**Finding the pressure that gives Al2Pt (Fm-3m) a target density**

The question is at which pressure the density of Al2Pt (Fm-3m) reaches 9.21 g/cm³, within 0.08 g/cm³. This is answered by calculations with PBE in the unnamed code. Only a fixed set of settings can be used for the runs, namely -2, -1, 0, 0.9, 2.1, 4.5, 9, 15, 22.5 and 30 GPa.

At 0 GPa, a value of 7.87 g/cm³ is obtained.

The value so far is too low. Since pressure raises the density, the next run uses 2.1 GPa, which gives 7.99 g/cm³.

From a straight line through the two most recent results, the target should be met near 23.45 GPa. The run was made at 22.5 GPa, the nearest possible setting, giving 8.96 g/cm³.

A linear estimate from the last two runs puts the target at about 27.76 GPa. The closest setting available, 30 GPa, was used and gives 9.26 g/cm³.

This falls within the tolerance, so the search is complete after four runs.